At which share of Ge replaced by Si does the mean nearest-neighbour distance of HfMn3Fe3Ge6 (P2) come to 2.434 Å, within 0.002 Å? Calculations with PET-OMat-S in UPET answer this. The set of permitted settings is 0, 16.7, 66.7, 83.3 and 100 %. Runs outside this set are not possible.

Run 1 at 83.3 %: 2.428 Å. Since the result falls short of the target and a single point gives no direction, a probe at 100 % follows. It returns 2.421 Å. From a straight line through the two latest results, the target falls at roughly 69 %. The closest available setting is 66.7 %. It yields 2.434 Å. This is within tolerance of the target, and the search ends.